## Adjusting the pressure to obtain a chosen minimum direct gap for Sc2Ni2SnTe (R3m)

To find the pressure at which Sc2Ni2SnTe (R3m) has a minimum direct gap of 1.156 eV, within 0.008 eV, a series of G0W0@PBE calculations was run in VASP 6.6.1. The calculations start from structures that had previously been relaxed with PBEsol. Runs can be performed at 0, 3, 6 and 9 GPa, and at no settings in between.

The first run, at 0 GPa, gives 1.046 eV.
The opening run sat at one end of the available settings, and the value it produced was too low. The remaining candidates all lie on one side, so 6 GPa comes next. Its result is 1.212 eV.
According to a straight line through the previous two runs, the target lies at about 4.0 GPa. At 3 GPa, the setting closest to this, the calculation gives 1.154 eV.
This is within the tolerance of the target, so the search ends here.